**Selecting among crystals that contain gallium by elastic constant C44**

Target: an elastic constant C44 of 53.09 GPa, within 2.00 GPa, among 11 crystals that contain gallium. Each candidate is calculated with MACE-MPA-0+D3(BJ) in MACE 0.3.16, one after the other.

Earlier calculations provide the mean nearest-neighbour distance for the candidates as follows.

| candidate | mean nearest-neighbour distance (Å) |
|---|---|
| AlGaIn3Sb5 (R3m) | 2.7203 |
| La2AlGaO6 (R-3) | 2.0227 |
| Ga8Te2Se3S3 (P3m1) | 2.4454 |
| AlGaAg2O4 (R-3m) | 2.0076 |
| ScGaCu2O4 (P-3m1) | 1.9066 |
| Ga2TeSe (R3m) | 2.4986 |
| Sc2GaInO6 (R-3) | 2.0451 |
| GaIn3Se2S2 (P3m1) | 2.5594 |
| Al2GaInSe6 (P-6m2) | 2.5757 |
| AlGa4As5 (I-4m2) | 2.4535 |
| GaTlSeS (P3m1) | 2.5367 |

Earlier results for crystals that contain gallium show that those with a larger mean nearest-neighbour distance mostly have a lower elastic constant C44. The search uses this to choose the next candidate. The first run, for Al2GaInSe6, yields an elastic constant C44 of 21.65 GPa. Since the value is below the target, a crystal with a smaller mean nearest-neighbour distance is chosen next. This is Sc2GaInO6, at 2.0451 Å, and it gives 53.99 GPa. This crystal is the one that was looked for, and the search ends after two runs.